Calculations with mBJ, carried out in VASP 6.6.1, were used to determine the biaxial strain in the (001) plane at which the band gap of HfGeO4 (I4_1/a) equals 6.36 eV within 0.03 eV. The geometries used here were obtained from an earlier relaxation with r2SCAN. The search is restricted to the computed settings, namely -1.2, 0, +1.2 and +2.4 %.

The search begins at 0 %, where the result is 6.24 eV. The value is lower than required. A second run, at -1.2 %, is needed to see which way it changes, and it gives 6.38 eV. This is within the tolerance, and the search ends here. An interpolation between the runs places the exact value of 6.36 eV near -1.03 %.